# Finding the strain along [100] under uniaxial stress that gives Al8SiCS2N4 (Amm2) the right mean nearest-neighbour distance

Calculations with r2SCAN in VASP are used to track down the strain along [100] under uniaxial stress at which the mean nearest-neighbour distance of Al8SiCS2N4 (Amm2) comes to 2.0058 Å, allowing a margin of 0.0007 Å. Runs are available at -4.5, -3, -1.5 and 0 % and at no other settings.

A first calculation at 0 % yields 2.0094 Å. It is known that stretching a crystal usually moves its atoms apart. Since the value found so far is too high, the search shifts accordingly to -1.5 %, where the result is 2.0062 Å. This is within the tolerance of the target value, so no further runs are needed.